# Reaching a target mean nearest-neighbour distance in Sn4Se3S5 (Pm) by adjusting the share of Se replaced by Te

This section asks what share of Se replaced by Te brings the mean nearest-neighbour distance of Sn4Se3S5 (Pm) to 2.714 Å. A tolerance of 0.003 Å applies, and the calculations use PBE+D3(BJ) in CP2K. No settings other than 0, 33.3, 66.7 and 100 % can be run.

The initial run is made at 33.3 % and gives 2.660 Å. This value is too low. One run does not show which way to move, so a second run is made at 66.7 %. It gives 2.690 Å.

Drawing a straight line through the two latest points places the target near 93 %. The run is made at 100 %, the nearest available setting, and gives 2.713 Å. This result is within the tolerance. No further run is needed.

The table below lists all runs described above. They appear in the order in which they were made.

| share replaced (%) | mean nearest-neighbour distance (Å) |
|---|---|
| 33.3 | 2.660 |
| 66.7 | 2.690 |
| 100 | 2.713 |